This part of the report searches 12 crystals that contain nickel for one with a density of 13.741 g/cm³, within 0.400 g/cm³, and the density of each candidate is calculated in turn with PET-OMat-S in UPET. The mean atomic mass of every candidate is already known and is listed in the table below.

| candidate | structure | mean atomic mass (u) |
|---|---|---|
| Al4Ni | C2/m | 33.32 |
| Ni5S8 | C2/m | 42.30 |
| Ni4SiGe3 | Pmn2_1 | 60.09 |
| Ni3Pt2 | C2/m | 113.25 |
| NiIrRuSi6 | Imm2 | 57.83 |
| In2Ni3Cu3 | Pmm2 | 74.54 |
| CoNi8Ru3 | Pmmm | 69.31 |
| NiCu6Pt | P-6m2 | 79.38 |
| CoNiPt | P3m1 | 104.24 |
| HfNiSi2Ge2 | F222 | 73.10 |
| NiPdSi2 | Pmm2 | 55.32 |
| Ni2BiBr | P-4m2 | 101.57 |

The choice of candidates was guided by earlier results for crystals that contain nickel, which show that those with a higher mean atomic mass mostly have a higher density as well. I started with HfNiSi2Ge2, and its density comes out as 7.783 g/cm³. As this is too low, a crystal with a higher mean atomic mass was needed, so Ni3Pt2 (mean atomic mass of 113.25 u) came next and gave 14.582 g/cm³. According to a straight line through the last two results, a mean atomic mass of about 108.28 u should meet the target. The closest of the remaining crystals is CoNiPt, with 104.24 u, which gives 13.563 g/cm³. This value is sufficiently close to the target, so this crystal is the one the search was aiming for.